At which biaxial strain in the (0001) plane does the volume per atom of Al3GaAs3P (R3m) reach 23.01 Å³, within 0.07 Å³? Calculations with PBE in VASP 6.6.1 answer this. The available settings are -2, -1, 0, +1 and +2 %. Runs at other settings are not possible.

The first run, at 0 %, gives 22.88 Å³. So far the value is too low. Given that stretching a crystal usually gives it more volume, +1 % is run next and produces 23.23 Å³. The target 23.01 Å³ lies between the results for the neighbouring settings 0 % and +1 %, but neither is within the tolerance. The closest is 0 %, with 22.88 Å³. A straight line between the two results reaches the target at about +0.4 %.